Determination of the strain along [100] under uniaxial stress that gives ZrHf2TiO8 (P-42m) a prescribed volume per atom

This entry determines the strain along [100] under uniaxial stress at which ZrHf2TiO8 (P-42m) attains a volume per atom of 10.871 Å³, within a tolerance of 0.007 Å³. The calculations use PBE and were run in VASP 6.6.1. Calculations can be performed only at the following settings: -1.6, -0.8, 0, +0.8 and +1.6 %.

At 0 %, the starting point, the result is 10.945 Å³. The next run uses -0.8 % and gives 10.908 Å³. This setting was chosen because the value so far was too high, and stretching a crystal usually gives it more volume.

According to a straight line through the last two points, the target lies at about -1.60 %. Of the available settings, -1.6 % is nearest. It yields 10.869 Å³. This value lies within the tolerance, so no further runs are needed.